**SiGe (zinc blende): finding the right thickness of a hydrogen-capped film with (110) faces for a target band gap**

Here's the question. At what thickness of a hydrogen-capped film with (110) faces does the band gap of SiGe (zinc blende) reach 2.9 eV, within 0.1 eV? We answer it with HSEsol calculations in VASP 6.6.1. We didn't relax the structures in this step. They'd been relaxed with PBEsol before. Runs are possible at 3.9, 5.9, 7.9 and 9.8 Å. That's the full list.

Start with 9.8 Å. It comes out at 1.7 eV. The first run used the extreme setting. Its value came out too low. That leaves one direction. We try 5.9 Å and get 2.1 eV.

We're closer, but not there yet. Keep going, to 3.9 Å. That gives 2.9 eV. That is inside the tolerance. We end the search after three runs.